Among 14 crystals that contain niobium, which one has a density of states near the Fermi level of 1.324 states/eV per atom, to within 0.040 states/eV per atom? Each candidate is calculated in turn with PBE, using VASP 6.6.1.

Earlier calculations give the volume per atom of each candidate, as listed in the table below.

```json
[
  {"candidate": "YNb", "structure": "Cm", "volume per atom (Å³)": 24.541},
  {"candidate": "NbAl", "structure": "Cmmm", "volume per atom (Å³)": 16.816},
  {"candidate": "TaNbSiC", "structure": "P4/mmm", "volume per atom (Å³)": 14.205},
  {"candidate": "NbMoSi", "structure": "P-62m", "volume per atom (Å³)": 15.520},
  {"candidate": "NbGeO3", "structure": "Amm2", "volume per atom (Å³)": 13.547},
  {"candidate": "Nb2InCoS2", "structure": "Pm", "volume per atom (Å³)": 16.648},
  {"candidate": "HfNb3Al2C2", "structure": "P3m1", "volume per atom (Å³)": 15.091},
  {"candidate": "Ti3Nb2C2N3", "structure": "R3m", "volume per atom (Å³)": 10.315},
  {"candidate": "NbSiC2", "structure": "P-4m2", "volume per atom (Å³)": 12.483},
  {"candidate": "Nb4VN5", "structure": "P-6m2", "volume per atom (Å³)": 10.675},
  {"candidate": "HfTa2NbC4", "structure": "Cmmm", "volume per atom (Å³)": 11.512},
  {"candidate": "TaNbMo2P4", "structure": "Imm2", "volume per atom (Å³)": 15.221},
  {"candidate": "Hf2TiNbSi4", "structure": "Pmmm", "volume per atom (Å³)": 16.476},
  {"candidate": "ZrHf2Nb", "structure": "Pmm2", "volume per atom (Å³)": 21.521}
]
```

For crystals that contain niobium, previous calculations suggest that the volume per atom and the density of states near the Fermi level tend to rise together. We choose the next candidate on that basis.

First, TaNbMo2P4 is calculated, giving a density of states near the Fermi level of 0.490 states/eV per atom. This is too low, so the next candidate should have a larger volume per atom: YNb, with 24.541 Å³. It gives 1.346 states/eV per atom. This crystal meets the requirement, so no further candidates need to be checked.